Finding the share of Se replaced by Te for a target longitudinal speed of sound in Sn4Se3S5 (R3m)

This search concerns Sn4Se3S5 (R3m) and its longitudinal speed of sound. The target is 3.399 km/s, with a tolerance of 0.030 km/s. The setting to vary is the share of Se replaced by Te, and the runs use MACE-MPA-0 in MACE. Runs can be carried out at 0, 33.3, 66.7 and 100 % and at no other settings.

A first calculation at 33.3 % yields 3.577 km/s. This value is too high. One run does not show which way to go. A second run is therefore made at 0 %. It gives 3.686 km/s. Drawing a straight line through the last two results gives about 88 % for the target. The nearest setting available is 100 %. It yields 3.112 km/s. The target lies between the results at 33.3 % and 100 %. The next run is therefore at 66.7 %, which lies between them. It gives 3.397 km/s. The result lies within the tolerance. The search took four runs in total.